At which biaxial strain in the (100) plane does the strain normal to the plane of NbWSeS3 (C2/m) reach -0.35 %, within 0.04 %? We answer this with PBE+D3(BJ) calculations in VASP. The choice is limited to -1.5, -0.75, +0.75 and +1.5 %. A run at a setting in between is not possible.

We begin with -1.5 % and obtain 0.46 %. With the value too high, and knowing that a crystal that is stretched in a plane usually gets thinner across it, we choose -0.75 %. This run gives 0.21 %. A straight line through the last two runs reaches the target at about +0.93 %. The nearest available setting is +0.75 %. It gives -0.18 %. Fit a straight line to the last two points. It predicts the target at about +1.40 %. So we try +1.5 %, which gives -0.37 %. This is close enough to -0.35 %. The search ends after four runs.